Among 13 boron-doped crystals, we search for one with a maximum gap near the Fermi level of 5.808 eV, within 0.100 eV. Candidates are calculated one at a time with GFN1-xTB in tblite.

Earlier calculations give the distance to the site's neighbours of each candidate, listed below.

```
candidate  crystal structure                                                               defect  mean distance to neighbours (Å)
GeC                   P6_3mc                                            B-doped, cell of 36 atoms                             1.75
SiC7                   P-43m                                            B-doped, cell of 32 atoms                             1.73
Si3Ge7                   R3m                                            B-doped, cell of 30 atoms                             2.21
Si7SnC8                   Cm                                            B-doped, cell of 32 atoms                             2.02
Si4GeC5                   Cm                                            B-doped, cell of 30 atoms                             2.01
C                   I4_1/amd     B-doped, −1% biaxial strain in the (001) plane, cell of 32 atoms                             1.58
Si5SnC6                   R3                                            B-doped, cell of 24 atoms                             2.03
Ge3C5                  P-43m                                            B-doped, cell of 64 atoms                             1.75
Si3Ge                    R3m  B-doped, +4.5% biaxial strain in the (0001) plane, cell of 28 atoms                             2.25
Si4SnC5                  R3m                                            B-doped, cell of 40 atoms                             1.97
SiGe5                   Imm2     B-doped, +1% biaxial strain in the (001) plane, cell of 30 atoms                             2.17
Si3C5                  P-43m                                            B-doped, cell of 32 atoms                             1.75
SiGe5C6                 P31m                                            B-doped, cell of 36 atoms                             2.05
```

In boron-doped crystals, earlier results link a larger distance to the site's neighbours mostly to a smaller maximum gap near the Fermi level. This trend guides which candidate comes next.

1. The maximum gap near the Fermi level of B-doped GeC, the first candidate, comes out as 3.005 eV.
2. This is too low, so a crystal with a smaller distance to the site's neighbours is next: B-doped C, at 1.58 Å. It gives 5.790 eV.

With the target of 5.808 eV met within tolerance, this crystal ends the search. In total, two runs were made.